In this section I try to find which of 12 crystals that contain molybdenum has a density of 8.4 g/cm³ to within 0.2 g/cm³, calculating the density of one candidate after another with PBE in GPAW 26.7.0. The table below lists the known mean atomic mass of all the candidates.

```
candidate          mean atomic mass (u)
WMoN2 (I4mm)                      76.95
Ba2CoMoO6 (Fm-3m)                 52.55
TaMoSi2 (R-3m)                    83.27
NiMo2 (fluorite)                  83.53
MoSe3 (ReO3 type)                 83.22
MoP2 (P6/mmm)                     52.63
MoN (NiAs type)                   54.98
TiNiMo2Ge8 (Pm)                   73.29
Al4NiRhMo2 (R-3m)                 57.68
MoSiC2 (R3m)                      37.01
TiMoCN (R3m)                      42.46
Sr2TiMoS6 (I4/m)                  51.14
```

Previous results for crystals that contain molybdenum reveal a tendency for a higher mean atomic mass to accompany a higher density, and the candidates were chosen with this in mind.

The first candidate is Sr2TiMoS6, whose density comes out as 4.0 g/cm³. The result is too low, which points to a higher mean atomic mass. The next candidate is therefore NiMo2, with a mean atomic mass of 83.53 u, and it gives 8.8 g/cm³. The last two results give a straight line that reaches the target at a mean atomic mass of roughly 80.83 u, and MoSe3, whose mean atomic mass of 83.22 u is nearest among those left, gives 4.6 g/cm³. Because the last result is too low, TaMoSi2 was taken next, as its mean atomic mass of 83.27 u is higher, and the calculation gives 8.4 g/cm³. As this falls within the allowed deviation from 8.4 g/cm³, this crystal is the one that was sought, and the search stopped here.